**Search among crystals with the zinc-blende structure for a target density**

The question was which of 8 crystals with the zinc-blende structure came to a density of 5.3 g/cm³, within 0.1 g/cm³. Candidates were calculated one after the other with BLYP+D3 in VASP. Listed below is the mean atomic mass of each candidate, known in advance.

| candidate | mean atomic mass (u) |
|---|---|
| InAs | 94.87 |
| GaAs | 72.32 |
| SiC | 20.05 |
| HgS | 116.33 |
| HgSe | 139.78 |
| NdTe | 135.92 |
| BeTe | 68.31 |
| CdTe | 120.00 |

Earlier results for crystals with the zinc-blende structure showed that those with a higher mean atomic mass mostly had a higher density. This guided the choice of candidates. Started with GaAs, which gave 5.0 g/cm³. Too low, so a crystal with a higher mean atomic mass was taken next: InAs (mean atomic mass 94.87 u). It gave 5.3 g/cm³. The value fell within the tolerance, so the search ended with this crystal.